Goal: the biaxial strain in the (110) plane that brings the density of Ti (fcc) to 4.488 g/cm³, within 0.010 g/cm³. Each run is a calculation with optB88-vdW in SIESTA. The calculations can be set up at -3, -1.5, 0, +1.5 and +3 %, and at no other settings.

First run: at 0 %, the value is 4.637 g/cm³. The value so far is too high. Since stretching a crystal usually lowers its density, the next run moves to +1.5 %, which gives 4.559 g/cm³. A linear estimate from the last two points puts the target near +2.9 %. I run at +3 %, the closest setting, and get 4.489 g/cm³. With this result inside the tolerance, the search is complete after three runs.